The question was at which number of layers the minimum direct gap of Ge2CO2 (I-4m2) reaches 1.61 eV, within 0.01 eV. It was answered by calculations with PBE+D3(BJ) in Quantum ESPRESSO. Runs can only be carried out at the following settings: 1, 2, 3 and 5 layers.

The first run, at 1 layer, gave 1.74 eV. Since the first run already used an extreme setting and its value came out too high, the search could only continue in one direction. The next run was made at 3 layers, which gave 1.57 eV.

Since the target falls between the results at 1 layer and at 3 layers, 2 layers was taken next, lying between them. It gave 1.61 eV. This lies within the tolerance, and the search was stopped after three runs.